# Pressure required for a target change in volume per atom in MgZn2O3 (Imm2)

A target change in volume per atom of −10.608 %, with a tolerance of 0.400 %, is set for MgZn2O3 (Imm2). The required pressure is located by calculations with r2SCAN in VASP. Runs are restricted to 5, 10, 15 and 20 GPa.

A value of −8.350 % results from the initial run at 15 GPa. The value exceeds the target. Since the direction is not known from a single run, a second run is made at 20 GPa, giving −10.463 %. With this, −10.608 % is reached within the tolerance, and no further setting is tried.